# The formation energy of crystals that contain gallium and the search for a target value

Among 14 crystals that contain gallium, we search for one with a formation energy of -2.7491 eV/atom within 0.0600 eV/atom, calculating each candidate separately with SevenNet-0 in SevenNet. For every candidate, the mean atomic mass is known beforehand, as shown below.

```
candidate,structure,mean atomic mass (u)
Nb3Ga,Pm-3n,87.1
Ga4As3P,Amm2,66.8
ZnGa2O4,spinel,38.4
Li2Ga2SeS3,C2,41.1
Ga2SbAs,P-4m2,84.0
ScGaCuC2,P-4m2,40.4
GaAuSn2O6,R3,60.0
MgScGaO4,R3m,29.0
Ga3Sb2P,I-4m2,80.6
K2NaGaCl6,Fm-3m,38.4
Al2Ga4Sb3P3,P-4m2,65.9
Sc3Ga2N5,C2/m,34.4
GaBiO3,R32,65.3
Al5GaP6,P3m1,32.5
```

Among crystals that contain gallium, a higher mean atomic mass has mostly come with a higher formation energy in earlier results. The search used this to decide which candidate to try. The first candidate is Sc3Ga2N5, and its formation energy comes out as -1.2148 eV/atom. The result is above the target, so we choose a crystal with a lower mean atomic mass, namely MgScGaO4 (29.0 u). It gives -2.7294 eV/atom. The result matches the target of -2.7491 eV/atom within the tolerance, so this crystal is the one sought.